The question in this part is which of 8 crystals of space group P-62m has a Young's modulus of 226.2 GPa, within 5.0 GPa, where the Young's modulus is calculated for one candidate at a time with PET-OMat-S in UPET. The table below gives the volume per atom for each candidate, taken from earlier calculations.

| candidate | volume per atom (Å³) |
|---|---|
| YZnSi | 19.29 |
| Hf3Co3SiGe2 | 14.93 |
| Zr3Co3SiGe2 | 15.30 |
| Ti3Co3SiGe2 | 13.47 |
| Cs3NbAl2Ge3 | 35.12 |
| Ni6Si2C | 10.15 |
| ThCoSn | 21.25 |
| Zr6GaTe2 | 21.96 |

Previous results for crystals of space group P-62m reveal a tendency for a larger volume per atom to accompany a lower Young's modulus, and the candidates were chosen with this in mind.

Starting with ThCoSn, the Young's modulus comes out as 126.2 GPa. The value is below the target, so the search moves to a candidate with a smaller volume per atom. This is Ni6Si2C, whose volume per atom is 10.15 Å³, and it gives 223.3 GPa. This value is sufficiently close to the target, so this crystal is the one the search was aiming for.